The question is at which pressure the Fermi velocity of Ni2CuSn (F-43m) comes to 6.221 ×10⁵ m/s to within 0.020 ×10⁵ m/s. It is answered by calculations with PBE in VASP 6.6.1. No setting other than 0, 2, 4, 6 and 8 GPa can be used in the runs.

The first run is made at 0 GPa and gives 5.978 ×10⁵ m/s. Since the result at the extreme setting was already too low, the search continues on the one remaining side with 4 GPa, which gives 6.151 ×10⁵ m/s. On a linear estimate the target lies at about 5.6 GPa. Of the settings available, 6 GPa is nearest. It gives 6.230 ×10⁵ m/s. This meets the target of 6.221 ×10⁵ m/s within the tolerance, and the search stops here.

The following table lists the runs in full, in the order in which they were done.

| pressure (GPa) | mean Fermi velocity (×10⁵ m/s) |
|---|---|
| 0 | 5.978 |
| 4 | 6.151 |
| 6 | 6.230 |